Goal: find, among 11 crystals of space group C2/m, a crystal with an effective hole mass of 0.65 mₑ, within 0.03 mₑ. We run r2SCAN in VASP on one candidate at a time. For the structures, we started from ones relaxed with PBE.

From earlier calculations we already know the band gap for every candidate. The table lists them.

| candidate | band gap (eV) |
|---|---|
| Sc4AlN5 | 0.63 |
| Sc2AlN3 | 0.85 |
| Na2VF6 | 0.71 |
| Pb6Se5O | 0.67 |
| Mg4ZnO5 | 4.06 |
| K2LaLuS4 | 2.85 |
| Rb2LaLuS4 | 2.82 |
| Mg6ZnCdO8 | 3.21 |
| Mg4ZnS5 | 2.42 |
| Mg4ZnSe5 | 1.56 |
| K4AgAuBi2 | 1.16 |

In crystals of space group C2/m, the trend from earlier results is that the effective hole mass is mostly larger where the band gap is larger. We'll let that guide the choice. First up is Mg4ZnSe5: 0.55 mₑ. Too low. Next is Mg4ZnS5, whose band gap is larger at 2.42 eV, and it gives 0.65 mₑ. That's within the tolerance of the target, so we have found our crystal.